# Which value of the biaxial strain in the (0001) plane brings ZrTaCN (P3m1) to the wanted density

The question was what biaxial strain in the (0001) plane brings the density of ZrTaCN (P3m1) to 11.077 g/cm³, give or take 0.010 g/cm³. I searched for the answer with PET-OMAD-S in UPET. Any run I do has to be at one of -1.5, -1, -0.5 and 0 %, as no other settings are possible.

Starting at 0 %, I got a value of 10.918 g/cm³. The value so far was too low. Since stretching a crystal usually lowers its density, I knew which side to go to, and the next run at -0.5 % gave 10.999 g/cm³. From a linear estimate based on the last two results, the target should lie near -0.98 %. I ran the closest available setting, -1 %, and got 11.078 g/cm³. This meets the target of 11.077 g/cm³ within the tolerance, and I ended the search after three runs.